Hf2TiNbO8 (Pmmm): finding the biaxial strain in the (100) plane that gives a chosen in-plane stress

The task is to find the biaxial strain in the (100) plane that gives Hf2TiNbO8 (Pmmm) an in-plane stress of -7.85 GPa, to within 0.70 GPa. The in-plane stress is calculated with SevenNet-0 in SevenNet 0.13.0. Calculations can be run only at the settings -2.4, -1.2, +1.2 and +2.4 %.

The search starts at -1.2 %, where the value is -3.60 GPa. The current value is too high. Since more stretching needs more tensile stress, the setting should move accordingly. The next run uses -2.4 %. Its value is -7.45 GPa. The result falls within the tolerance around the target. The search is complete after two runs.